**Which pressure gives Pb (fcc) the wanted product of resistivity and mean free path**

Here I determine the pressure at which Pb (fcc) reaches a product of resistivity and mean free path of 7.85 ×10⁻¹⁶ Ω m², within 0.02 ×10⁻¹⁶ Ω m², by calculation with PBEsol in VASP 6.6.1. I can only carry out calculations at 0, 1, 2 and 3 GPa and at no other setting.

Starting at 0 GPa, I get 8.00 ×10⁻¹⁶ Ω m². Starting from the extreme setting gave a value that is too high, so I move inward to 1 GPa. The result is 7.85 ×10⁻¹⁶ Ω m². This is within the tolerance, so the search ends here after two runs.